A survey of crystals that contain tin for a prescribed minimum direct gap

The aim here is to identify, among 13 crystals that contain tin, a crystal whose minimum direct gap equals 2.70 eV within 0.10 eV. Candidates are calculated one after another with r2SCAN+rVV10 in the unnamed code.

The candidates, together with their formation energies from earlier calculations, are listed below.

| candidate | structure | formation energy (eV/atom) |
|---|---|---|
| HfSiSn2O8 | Cmmm | -2.57 |
| PtSnSe4 | Imma | -0.45 |
| Ti2SiSnO8 | Cmm2 | -2.84 |
| ZnCdSn2O4 | P4mm | -1.26 |
| GeSn2Se2S | P3m1 | -0.36 |
| MgSn3O4 | Cm | -1.55 |
| SnBiSbTe4 | C2/m | -0.23 |
| Zr2TiSnO8 | I-42m | -3.15 |
| SnHCl2 | P2_1/c | -0.68 |
| PtSnS4 | P2/m | -0.58 |
| HfGeSn2O8 | Pmm2 | -2.18 |
| PtSnS4 | Imma | -0.57 |
| Si3SnO8 | P3m1 | -2.52 |

For crystals that contain tin, earlier results suggest that a higher formation energy usually accompanies a smaller minimum direct gap, and the candidates are chosen with this in mind.

For HfGeSn2O8, the first candidate, the calculation yields 1.52 eV. Since the value falls short of the target, the next candidate should have a lower formation energy. The choice falls on Zr2TiSnO8 (-3.15 eV/atom), which gives 2.69 eV. This identifies the crystal sought, and the search concludes after two runs.